Step by step: choosing the biaxial strain in the (100) plane for a wanted volume per atom in ZrPtS4 (P2/m)

Suppose we need the volume per atom of ZrPtS4 (P2/m) to be 18.89 Å³, to within 0.04 Å³. At which biaxial strain in the (100) plane does that happen? Calculations with PBE+D3(BJ) in GPAW 26.7.0 can tell us. Keep in mind that runs can only be done at the following settings: -3, -2, -1 and 0 %.

At 0 %, the first run comes out at 19.64 Å³.

So far the value is too high. Since stretching a crystal usually gives it more volume, the next setting should lie on the side this points to, so we try -2 %. It gives 19.16 Å³.

A straight line through the last two runs reaches the target at about -3.1 %. The nearest available setting is -3 %, which gives 18.92 Å³.

That is within the tolerance of the target, so the search is finished.